**Search among crystals that contain phosphorus for a specified minimum optical phonon frequency**

We sought, among 8 crystals that contain phosphorus, a crystal with a minimum optical phonon frequency of 113 cm⁻¹, within 3 cm⁻¹. The minimum optical phonon frequency was calculated for one candidate at a time with PET-MAD-S 1.6 in UPET 0.3.1.

Earlier calculations provide the bulk modulus for every candidate. These values are collected in the following table.

| candidate | structure | bulk modulus (GPa) |
|---|---|---|
| Nb8AsP7 | C2 | 168.20 |
| AlIn5P6 | P-4m2 | 66.70 |
| Al3B2As2P3 | R3m | 94.67 |
| Lu4PN3 | Pm-3m | 140.78 |
| AlB5As2P4 | P3m1 | 129.31 |
| Cu2AgPSe4 | I-42m | 60.74 |
| Al2PN | R3m | 121.66 |
| In5As2P3 | Cm | 60.94 |

The choice of the next candidate draws on earlier results for crystals that contain phosphorus, in which a higher bulk modulus was mostly accompanied by a higher minimum optical phonon frequency.

1. Starting with AlB5As2P4, the calculated minimum optical phonon frequency is 81 cm⁻¹.
2. Since the result is too low, a candidate with a higher bulk modulus was selected, namely Nb8AsP7 (168.20 GPa), which gives 112 cm⁻¹.

This is the crystal sought, identified after two runs.